Here there are 11 crystals that contain thallium, and the goal is the one whose band gap comes to 1.260 eV, within 0.200 eV. Each candidate is calculated separately with HSE06@PBE, using GPAW. The geometries used here come from an earlier relaxation with PBEsol. To guide the choice, this is the mean atomic mass of every candidate, already known:

| candidate | structure | mean atomic mass (u) |
|---|---|---|
| Tl2BrCl | R-3m | 131 |
| InTlBrCl | P4mm | 109 |
| NaTlH2O2 | Pm | 44 |
| RbTlAu2O4 | Amm2 | 93 |
| RbGa2TlTe2Se2 | F222 | 105 |
| NbTlPb2O6 | Amm2 | 81 |
| Cs2Tl2BrCl5 | I4mm | 93 |
| Tl2SnSe3 | P-1 | 127 |
| Zr2GaTlO6 | Amm2 | 55 |
| Tl2SiF6 | Fm-3m | 61 |
| Na2LiTlF6 | Fm-3m | 37 |

For crystals that contain thallium, earlier results show that the mean atomic mass and the band gap mostly move in opposite directions, with a higher mean atomic mass going along with a smaller band gap, and that guides the search. Beginning with RbTlAu2O4, we get a band gap of 2.859 eV. The value lies above the target. A crystal with a higher mean atomic mass should help, so Tl2SnSe3 (127 u) is next, giving 1.140 eV. So this is the crystal we were looking for.